Search over share of Ge replaced by Zr for SiGeO4 (P2). Goal: mean nearest-neighbour distance = 1.703 Å within 0.006 Å. Runs: MACE-MPA-0+D3(BJ), MACE. Runs are available only at 0, 33.3, 66.7 and 100 %.

At 66.7 %: 1.691 Å. Low by more than the tolerance. Second point at 100 %: 1.723 Å. No setting meets the tolerance. 66.7 % and 100 % are neighbouring settings and the target of 1.703 Å lies between their results, but neither is close enough. Closest: 66.7 %, at 1.691 Å. Linear interpolation between the two reaches the target at about 79 %.